### Screening crystals with the rock-salt structure that contain nitrogen for a target shear modulus

Using PBE in GPAW, we calculate the shear modulus of one candidate after another from 8 crystals with the rock-salt structure that contain nitrogen until one comes within 3 GPa of 106 GPa. The following table shows the formation energy of the candidates, as found in earlier calculations.

```
candidate  formation energy (eV/atom)
AlN                            -1.181
TaN                            -0.833
YN                             -1.719
VN                             -0.929
InN                             0.326
CrN                            -0.330
TiN                            -1.696
ScN                            -1.917
```

Earlier results for crystals with the rock-salt structure that contain nitrogen show that those with a higher formation energy mostly have a lower shear modulus. This guides the choice of the next candidate.

We start with VN. Its shear modulus is 159 GPa.

The result is above the target. We therefore move to a higher formation energy and take InN (0.326 eV/atom), which gives 96 GPa.

That is too low, so the next candidate is a crystal with a lower formation energy: CrN, whose formation energy is -0.330 eV/atom. It gives 105 GPa.

Since this agrees with 106 GPa, the crystal sought has been found, after three runs.